The aim was to find the strain along [111] under uniaxial stress at which the mean nearest-neighbour distance of AlSb (zinc blende) reached 2.659 Å, within 0.001 Å. Each run was a PBEsol calculation in ABINIT 10.8.3. Runs were possible only at -1, -0.5, 0, +0.5 and +1 %.

At 0 %, the first result was 2.666 Å.

At this point the result was too high. It is known that stretching a crystal usually moves its atoms apart, so the search moved to -1 %. This gave 2.653 Å.

A linear estimate from the last two runs put the target at about -0.54 %, so the next run was at -0.5 %, the closest setting available. It gave 2.660 Å.

The result matched the target of 2.659 Å within the tolerance, and no further runs were made.

The table below gives the full list of runs described above, ordered as they were made.

| strain (%) | mean nearest-neighbour distance (Å) |
|---|---|
| 0 | 2.666 |
| -1 | 2.653 |
| -0.5 | 2.660 |